This page records a search for the share of Si replaced by Sn that brings the band gap of Si3GeO8 (P3) to 3.10 eV (tolerance 0.10 eV), using LAK in VASP 6.6.1. I used structures that had already been relaxed with PBE. I have 0, 33.3, 66.7 and 100 % to choose from when setting up runs, and nothing in between.

First run: 33.3 %, result 3.44 eV. That is too high, and one run does not show which way to go, so I tried 100 %. It gives 2.67 eV. From a linear estimate over the last two runs, the target should be near 63 %. The nearest setting I can use is 66.7 %: 3.16 eV. That is within the tolerance, so the search ends here.